For Sb (R-3m), the aim is a volume per atom of 32.6 Å³, within 0.1 Å³, and the quantity to be varied is the biaxial strain in the (0001) plane. The calculations were carried out at the PBE level in CP2K 2026.2. Calculations are, however, available only at -1, 0, +1 and +2 %, so the answer must be drawn from these settings alone.

The calculation at 0 % returns 32.1 Å³.

+2 % is the setting taken next. The reasoning is straightforward: the value is at present too low, and stretching a crystal usually gives it more volume. At +2 % the calculation gives 32.7 Å³.

This agrees with the target of 32.6 Å³ to within the tolerance, and the search ends after two runs.

The runs, interpolated, suggest that 32.6 Å³ itself corresponds to approximately +1.67 %.